Which of 8 crystals that contain oxygen has a band gap of 3.5 eV, within 0.1 eV? Candidates are calculated one by one, using vdW-DF in SIESTA 5.4.2. The crystal structures were relaxed beforehand with PBE+D3(BJ).

Known values of mean atomic mass for the candidates are as follows.

```
candidate,structure,mean atomic mass (u)
MgZrO3,P4mm,32.71
ZnSn5O6,Cm,62.91
CuSnO2,P4mm,53.56
ZnSiO3,C2/m,28.29
CdSiO3,C2/m,37.70
HgSiO3,C2/m,55.33
ZnSn5O6,Pmm2,62.91
CrMoO6,Pm,30.49
```

For crystals that contain oxygen, previous results indicate that the band gap is mostly smaller where the mean atomic mass is higher. The choice of the next candidate follows this trend.

Starting with CuSnO2, the band gap comes out at 0.0 eV. This is below the target, so a crystal with a lower mean atomic mass was chosen next: ZnSiO3, whose mean atomic mass is 28.29 u. It gives 3.5 eV. That matches the target of 3.5 eV, so this is the crystal being looked for.